### Candidates from zinc-doped crystals that contain selenium with a required maximum gap near the Fermi level

We look for a crystal among 8 zinc-doped crystals that contain selenium whose maximum gap near the Fermi level is 1.3 eV, to within 0.1 eV. Each candidate is calculated in turn with PBEsol, using GPAW. The following table lists the distance to the site's neighbours of each candidate, taken from earlier calculations.

```
candidate,crystal structure,defect,mean distance to neighbours (Å)
AlGaAg2Se4,I-4,"Zn-doped, cell of 32 atoms",2.4249
Ga2CdSe4,I-4,"Zn-doped, cell of 35 atoms",2.4477
GaSe,–,"Zn-doped, sheet, cell of 36 atoms",2.4362
LiGaSe2,I-42d,"Zn-doped, cell of 32 atoms",2.4665
AlCuGeSe4,I-4,"Zn-doped, cell of 35 atoms",2.4409
VCu3Se4,P-43m,"Zn-doped, cell of 32 atoms",2.4230
GaInSeS,–,"Zn-doped, sheet, cell of 36 atoms",2.4481
Cd6SeS5,Cm,"Zn-doped, cell of 36 atoms",2.3920
```

In earlier results for zinc-doped crystals that contain selenium, crystals with a larger distance to the site's neighbours were mostly found to have a larger maximum gap near the Fermi level. This is taken into account when selecting the next candidate. We start with Zn-doped AlGaAg2Se4, which gives 0.6 eV. To bring the value up, we go to a larger distance to the site's neighbours. The candidate Zn-doped GaInSeS, at 2.4481 Å, gives 1.5 eV. Following a straight line through the last two results, the target should lie near a distance to the site's neighbours of 2.4429 Å. The closest remaining candidate, Zn-doped AlCuGeSe4 at 2.4409 Å, gives 0.9 eV. A straight line through the last two results places the target at a distance to the site's neighbours of about 2.4457 Å. The closest remaining candidate is Zn-doped Ga2CdSe4 (2.4477 Å), which gives 1.3 eV. It matches the target of 1.3 eV within the tolerance, and the search stops after four runs.